For Tl2SnCl6 (Fm-3m), we look for the biaxial strain in the (001) plane that gives a minimum direct gap of 4.223 eV, accepting a deviation of 0.020 eV. The runs are done with GPAW 26.7.0 at the GLLB-SC level. All structures come from a preceding relaxation carried out with r2SCAN. No settings other than -3.6, -2.4, -1.2 and 0 % can be used for a run.

We begin with -1.2 %, which yields 4.466 eV. That is too high. With one run we cannot tell which way to go, so a second run is made at -3.6 %. It gives 4.225 eV. The result is within the tolerance, which completes the search. In total we made two runs.